We have 11 crystals that contain phosphorus. We want one with a band gap of 1.28 eV, give or take 0.05 eV. Each candidate is calculated separately with LDA in CP2K 2026.2.

Before we start, let us look at what is known. Earlier calculations provide the formation energy of each candidate. The table lists them.

```
candidate    structure  formation energy (eV/atom)
Co2BiP           P-6m2                     -0.0851
AlGa3P4           Amm2                     -0.4788
MgSiP2           I-42d                     -0.4082
AlIn3P4           Amm2                     -0.3100
Ga5InSb3P3          Cm                     -0.1926
In5AsP4           Imm2                     -0.2158
Ga2InBiP2         P3m1                     -0.1484
Ga3InP4          P-43m                     -0.3552
GaInBiP           P3m1                      0.0353
CdAsP       I2_12_12_1                     -0.0367
Al2GaSb2P         P3m1                     -0.2592
```

Here is a useful pattern from earlier results. Among crystals that contain phosphorus, the band gap is mostly smaller when the formation energy is higher. This guides the search. First we calculate In5AsP4. The result is 0.28 eV. The result is below what we want. We turn to AlGa3P4, which has a lower formation energy of -0.4788 eV/atom. Its calculation gives 1.42 eV. By a straight line through the last two points, the target lies near -0.4465 eV/atom in formation energy. MgSiP2 (-0.4082 eV/atom) is nearest and gives 1.29 eV. This crystal is the one we wanted. The search ends after three runs.